**Search among crystals of space group C2/m for a target maximum zone-centre phonon frequency without LO shift**

Runs with PET-OMat-S+D3(BJ) in UPET are used to find a crystal with a maximum zone-centre phonon frequency without LO shift of 1105.8 cm⁻¹, within 20.0 cm⁻¹. There are 9 crystals of space group C2/m to choose from, and they are calculated one at a time. The table shows the volume per atom for each candidate. These values were obtained in earlier calculations.

| candidate | volume per atom (Å³) |
|---|---|
| Lu2Si2O7 | 12.48 |
| ScAl5N6 | 8.74 |
| NbBiCl8 | 28.42 |
| NbBiI8 | 38.95 |
| Y3Sc4N7 | 12.59 |
| ZnCdCl4 | 23.25 |
| SbSeS | 24.17 |
| Sb6Te7Se2 | 30.55 |
| NbBiBr8 | 32.51 |

Within crystals of space group C2/m, the maximum zone-centre phonon frequency without LO shift is mostly lower where the volume per atom is larger. This rule from earlier results directs the search. NbBiI8 is calculated first. It gives 207.7 cm⁻¹. Too low a value calls for a smaller volume per atom. The next candidate is Lu2Si2O7, at 12.48 Å³. The result is 1093.1 cm⁻¹. This is within the tolerance. This crystal is the one sought.